Calculations with PBEsol in the unnamed plane-wave code are used to find the biaxial strain in the (001) plane that brings the volume per atom of BaSrTi2O6 (Cm) to 12.92 Å³ within 0.03 Å³. Calculations are available only at the following settings: 0, +1.5, +3 and +4.5 %.

An initial run is made at +1.5 % and gives 12.44 Å³. With the result too low, the next setting is chosen on the side indicated by physics: stretching a crystal usually gives it more volume. The run at +4.5 % returns 12.93 Å³. This meets the tolerance, and the search is complete after two runs. An interpolation between the runs places the exact value of 12.92 Å³ at approximately +4.44 %.